The target is a lattice parameter c of 9.15 Å for ZrGe3O8 (P2/m). A deviation of up to 0.02 Å is acceptable. We change the share of Ge replaced by Si and calculate with PBE in CP2K. Keep in mind that only a few settings are available. They are 0, 33.3, 66.7 and 100 %.

Let us start with 0 %. The result is 9.25 Å.

The first run sat at one end of the range of settings, and its result came out too high. That leaves settings on one side only. The next run, at 66.7 %, gives 9.01 Å.

A straight line through the two latest points crosses the target at roughly 28 %. So we go to 33.3 %, the nearest setting. This gives 9.16 Å.

That is what we wanted. The target of 9.15 Å is reached within the tolerance, and the search ends after three runs.